**Which biaxial strain in the (0001) plane gives LiCd5O3F5 (R3m) the wanted strain normal to the plane**

To find the biaxial strain in the (0001) plane at which the strain normal to the plane of LiCd5O3F5 (R3m) is 1.094 %, within 0.100 %, I ran a series of calculations with PBEsol in VASP. The settings open to us are -1, -0.5, +0.5 and +1 %, and no other values can be run.

To begin with I tried -0.5 %, which gave 0.561 %.

The value so far was too low, and since a crystal that is stretched in a plane usually gets thinner across it, the next setting had to lie on the side that corrects this. I chose -1 %, which gave 1.128 %.

Since this lies within the tolerance, the search was complete after two runs.

Exactly 1.094 % would lie at about -0.970 %, going by an interpolation between the runs.